The aim was to identify the biaxial strain in the (100) plane at which GeO2 (rutile) has a band gap of 2.18 eV, within 0.03 eV. To this end, r2SCAN calculations were carried out with GPAW 26.7.0. Prior to these calculations, all structures were relaxed at the PBEsol level. The search is limited to the values 0, +1.5, +3 and +4.5 %, at which calculations can be performed.

A first run at +1.5 % gave 1.96 eV. The value was too low. To establish the direction of the change, a further run was carried out at +3 %, which gave 1.75 eV.

A linear estimate from the previous two runs suggests -0.1 %. Accordingly, 0 % was chosen as the nearest available setting, yielding 2.20 eV. Agreement within the tolerance was thereby reached after three runs, and the search was ended.